Which biaxial strain in the (001) plane brings the mean nearest-neighbour distance of Si2GeC (Pmn2_1) to 2.023 Å? We accept results within 0.001 Å. Each run is done with GPAW at the PBEsol level. Only the settings -0.75, 0, +0.75 and +1.5 % are available for runs.

We start at 0 %. The result is 2.029 Å.

The search stands at a value that is too high. It is known that stretching a crystal usually moves its atoms apart. Following that, the next setting is -0.75 %. It gives 2.023 Å. This matches 2.023 Å within the tolerance. No further runs are needed.